The question is at which pressure the volume per atom of CdGeBr2O2 (Pmm2) comes to 18.4 Å³, within 0.1 Å³. The runs use PBE+D3(BJ) in VASP 6.6.1. Only the settings 0, 1.5, 3 and 6 GPa can be computed.

The first run, at 0 GPa, gives 19.1 Å³. The value is too high. We know that pressure lowers the volume per atom. So we move to 3 GPa. The result is 18.0 Å³. From the last two runs, a straight line puts the target at about 1.9 GPa. At 1.5 GPa, the closest setting, the run gives 18.4 Å³. The setting 1.5 GPa gives 18.4 Å³, which meets the target. The search used three runs.